### The band gap of crystals of three elements and the selection of a candidate

Calculations with PBEsol+D3(BJ) in GPAW were made one candidate at a time to find which of 11 crystals of three elements had a band gap of 0.49 eV, with a tolerance of 0.10 eV. The atomic positions and cells had been relaxed with HSE06+D3 before the present calculations were made.

The mean atomic mass of each candidate was already known and is listed in the following table.

```
candidate  structure  mean atomic mass (u)
AlIn3Se4          P1                 85.92
In2TeSe        P-3m1                109.05
AgC2N3          Cmcm                 28.99
H2C7S6           P-1                 18.56
In8Se5S3          Cm                 88.10
H3C4S         P2_1/c                 10.39
ZnH6C2        P2_1/c                 10.61
H3SeC4        P2_1/c                 16.25
AlIn3Se4          Cm                 85.92
TeH3C4        P2_1/c                 22.33
InGeTe3          R-3                114.05
```

Among crystals of three elements, a higher mean atomic mass had mostly gone with a smaller band gap in earlier results. The choice of candidates followed this trend.

The first crystal calculated was H3C4S. Its band gap came out at 2.72 eV. The result exceeded the target, and a candidate with a higher mean atomic mass was chosen, AlIn3Se4 (Cm) at 85.92 u. This gave 0.69 eV. A linear estimate from the last two results placed the target near a mean atomic mass of 93.36 u. The closest remaining candidate was In8Se5S3, with 88.10 u, which gave 0.49 eV. It was thus the crystal that had been looked for, with a result matching the target of 0.49 eV.